**Search over biaxial strain in the (100) plane for a target mean nearest-neighbour distance in CuBSe2 (I-42d)**

Sought here is the biaxial strain in the (100) plane that gives CuBSe2 (I-42d) a mean nearest-neighbour distance of 2.169 Å within 0.001 Å. The values come from r2SCAN in VASP. Sampling is restricted to -0.5, 0, +0.5 and +1 %, with nothing in between.

At -0.5 %, the first run gives 2.159 Å.

So far the result is too low. Because stretching a crystal usually moves its atoms apart, the search turns to 0 %. The run there gives 2.163 Å.

Still short of the target, so the search continues to +1 %: 2.169 Å.

The target of 2.169 Å is met within the tolerance, and the search is complete after three runs.